Finding the strain along [0001] under uniaxial stress at which Ta2CuAgO6 (R32) reaches a target transverse strain

Calculations with PBEsol in GPAW 26.7.0 are used to find the strain along [0001] under uniaxial stress at which the transverse strain of Ta2CuAgO6 (R32) equals −0.179 % within 0.030 %. Runs are restricted to -1, -0.5, +0.5 and +1 %, and the search is confined to these settings.

The first run, at −0.5 %, gives 0.178 %.

It is known that a crystal that is stretched in one direction usually shrinks across it. Because the current value is too high, the next run used +0.5 % and obtained −0.169 %.

Since the result is within the tolerance, the search ends.